NaCl (rock salt): finding the thickness of a film with (110) faces that gives the wanted ionisation energy

For NaCl (rock salt), which thickness of a film with (110) faces gives an ionisation energy of 7.518 eV? A result within 0.009 eV counts. We find out with PBE0@PBE in GPAW. We did not relax the structures with the same method. That step was done with PBE. The calculations can be done at 6, 10.1, 14.1 and 18.1 Å. No other settings are available.

The first try is at 18.1 Å, and it gives 7.708 eV. Since the first setting was at the end of the list and gave a value that is too high, the remaining settings all lie on one side. We take 14.1 Å. The result is 7.699 eV. We moved in the right direction but fell short. So we go on to 6 Å. It gives 7.524 eV. That is within the tolerance, so the search stops here.

Here are all the runs from above, in the order in which they were done.

| thickness (Å) | ionisation energy (eV) |
|---|---|
| 18.1 | 7.708 |
| 14.1 | 7.699 |
| 6 | 7.524 |